Among 12 crystals that contain selenium, one with an effective hole mass of 0.896 mₑ, within 0.030 mₑ, was sought by calculating candidates in sequence with CP2K and optB88-vdW. All structures had first been relaxed using PBEsol. The band gap of each candidate is known from earlier calculations and is listed in the following table.

| candidate | structure | band gap (eV) |
|---|---|---|
| ZrPbSeO2 | P4/mmm | 1.07 |
| ZnCd4Se3S2 | Imm2 | 0.77 |
| Zn5SeS4 | R3m | 1.58 |
| Mg2Cd4Te3Se3 | P3m1 | 0.54 |
| Hf4SeS7 | R3m | 0.49 |
| Na8Se3S | Pm-3m | 2.16 |
| La2SeO2 | P-3m1 | 2.30 |
| Mg3Cd5SeS7 | P3m1 | 1.17 |
| Mg2Zn3Se2S3 | R3m | 1.85 |
| MgCd3Se3S | R3m | 0.87 |
| Zn4Te3Se | P-43m | 1.04 |
| Cd10Se9S | Cm | 0.55 |

Among crystals that contain selenium, a larger band gap has mostly gone with a larger effective hole mass in earlier results. This guided the choice of candidates. A first calculation for Mg2Cd4Te3Se3 gave 0.265 mₑ. To bring the value up, I chose La2SeO2, whose band gap is larger at 2.30 eV. Its result was 0.901 mₑ. That places the crystal within the tolerance, and the search among the candidates ended there.